The question addressed was at which pressure the lattice parameter a of W6Mo (C2/m) attains 18.0941 Å, within 0.0100 Å. It was answered by PBEsol calculations performed with Quantum ESPRESSO. No runs can be carried out except at 0, 3, 6 and 12 GPa.

The starting point was 6 GPa, for which 18.0062 Å was found. So far the result is too low. It is known that pressure usually shortens the lattice parameters. Accordingly, 0 GPa is chosen as the next setting, and 18.1153 Å is obtained. Since the target is bracketed by the runs at 0 GPa and 6 GPa, 3 GPa was chosen as an intermediate setting. It yielded 18.0599 Å. No setting reaches the target within the tolerance. The target of 18.0941 Å lies between the results for the neighbouring settings 0 GPa and 3 GPa, but neither result is close enough. The closest is obtained with 0 GPa, at 18.1153 Å. A straight line between the two results reaches the target at about 1.1 GPa.